The mean nearest-neighbour distance of CsKPdBr4 (Pmmm) as a function of shear strain between [100] and [010]: locating a target value

At which shear strain between [100] and [010] does CsKPdBr4 (Pmmm) reach a mean nearest-neighbour distance of 2.7952 Å, within 0.0010 Å? We determine this by PET-OMat-S calculations with UPET 0.3.1. Keep in mind that calculations are possible at 0, +2.25, +4.5 and +6.75 % and at no other settings.

Run 1 is made at +4.5 %. Result: 2.7880 Å.

This is too low, and one point alone does not tell us which way to move. The second run, at +6.75 %, gives 2.7801 Å.

A straight line through the last two runs reaches the target at about +2.4 %. The nearest available setting is +2.25 %, which gives 2.7959 Å.

This lies within the tolerance around the target of 2.7952 Å, so the search ends after three runs.